For VWSe4 (P-6m2), the strain along [1-100] under uniaxial stress giving a volume per atom of 19.46 Å³, with a tolerance of 0.01 Å³, was searched for. The calculations were carried out at the PBE+D3(BJ) level using VASP. Calculations can be performed only at the following settings: -2.25, -1.5, -0.75 and 0 %.

A first calculation was made at 0 %, yielding 19.55 Å³. So far the result is too high. It is known that stretching a crystal usually gives it more volume. Accordingly, -0.75 % is chosen as the next setting, and 19.46 Å³ is obtained. This lies within the tolerance, and the search is ended.